The task is to find, among 11 crystals of space group Pm, a crystal with an effective electron mass of 0.259 mₑ. The tolerance is 0.020 mₑ. The calculations use PBE in CP2K, one candidate at a time. Before these calculations, the structures were relaxed with another method. That method was PBEsol. The band gap of every candidate is known from earlier calculations. It is shown below.

| candidate | band gap (eV) |
|---|---|
| La2LuAlO6 | 3.38 |
| Mg3CdHgSe4S | 0.72 |
| YAlIn2N4 | 0.77 |
| TiCdH2O4 | 2.45 |
| ZrHfSn2O8 | 2.65 |
| Al3BiO6 | 0.85 |
| CdGeH2O4 | 1.34 |
| MgGa2In2CdO8 | 1.26 |
| Mg8TeSeS6 | 1.92 |
| Al2GaInO6 | 2.57 |
| KAgH2O2 | 1.15 |

Among crystals of space group Pm, a larger band gap mostly goes with a larger effective electron mass. Earlier results show this. We use it to choose the next candidate.

The first crystal tried is MgGa2In2CdO8. The result is 0.206 mₑ. The value is too low. We therefore choose a crystal with a larger band gap. That crystal is CdGeH2O4, with 1.34 eV. It gives 0.252 mₑ. The result lies within the tolerance. So this is the crystal sought.